### Reaching a chosen volume per atom in In2CuAg9Sn4 (Cm) by adjusting the strain along [100] under uniaxial stress

At which strain along [100] under uniaxial stress does In2CuAg9Sn4 (Cm) attain a volume per atom of 19.068 Å³, within 0.009 Å³? PBEsol calculations in VASP 6.6.1 address this. We considered exclusively the values 0, +1, +2 and +3 %.

We start at 0 % and obtain 18.952 Å³. At this stage the result is too low. It is known that stretching a crystal usually gives it more volume. The search therefore moves to +2 %, which yields 19.071 Å³. This value is within the tolerance, and the search stops here after two runs.